Finding the pressure that gives CaSe (rock salt) the wanted bulk modulus

The question here is what pressure brings the bulk modulus of CaSe (rock salt) to 65 GPa, to within 2 GPa. Calculations with PBEsol in VASP 6.6.1 answer it. The settings we could run are 0, 1, 2 and 4 GPa. Nothing in between was computed.

First run at 0 GPa: 52 GPa. First run: an extreme setting, and the value is too low. There is nothing further out in that direction, so the search moves the other way. 1 GPa gives 56 GPa. A straight line through the last two runs reaches the target at about 3.2 GPa. The nearest available setting is 4 GPa, which gives 68 GPa. Since the target falls between 1 GPa and 4 GPa, I tried 2 GPa in between and got 60 GPa. Between 2 GPa and 4 GPa there is no other setting, and the target of 65 GPa sits between their results. Neither is within the tolerance. The nearer one is 4 GPa, giving 68 GPa. Drawing a straight line between the two gives about 3.2 GPa for the target.